### On the thickness of a film with (001) faces needed for a given band gap in Mg2ZnO3 (Immm)

To find the thickness of a film with (001) faces that brings the band gap of Mg2ZnO3 (Immm) to 0.430 eV within 0.050 eV, runs with PBE in Quantum ESPRESSO 7.5 are made at several settings. Runs could be performed at 4.5, 9.1, 13.6 and 18.1 Å and at no other settings.

The first run, at 13.6 Å, gives 1.446 eV.
Since the value is too high and a single run gives no direction, a second one follows at 9.1 Å, yielding 1.355 eV.
Going further in the same direction, a run at 4.5 Å gives 0.411 eV.
Since this is within the tolerance of the target value, the search was complete after three runs.